I looked for the biaxial strain in the (0001) plane that brings the density of MoP (WC type) to 7.46 g/cm³, within 0.01 g/cm³, using revPBE in SIESTA 5.4.2 and trying one setting after another. I should add that I can only run the calculations at -3, -2, -1 and 0 % and at nothing in between.

I started at -1 % and got 7.26 g/cm³. The value so far was too low, and since stretching a crystal usually lowers its density, the next setting had to lie on the side that corrects this. I chose -3 %, which gave 7.46 g/cm³. Since this lies within the tolerance, the search was complete after two runs.